This search addresses the pressure at which NaCNO (R3m) attains a minimum direct gap of 6.362 eV (tolerance 0.010 eV), using GPAW at the HSE06@PBE level. The crystal structures had been relaxed beforehand with r2SCAN. No settings other than 0, 2.5, 5, 7.5 and 10 GPa were available for the calculations.

The search is started at 5 GPa, where 6.312 eV is obtained.

A value below the target is obtained, so a second point is required to establish the trend. At 0 GPa, 6.132 eV results.

Linear estimation based on the last two runs gives a setting of about 6.4 GPa. The run at 7.5 GPa, the closest available, results in 6.361 eV.

With this value, the target of 6.362 eV is reached within the tolerance after three runs, and the search was stopped.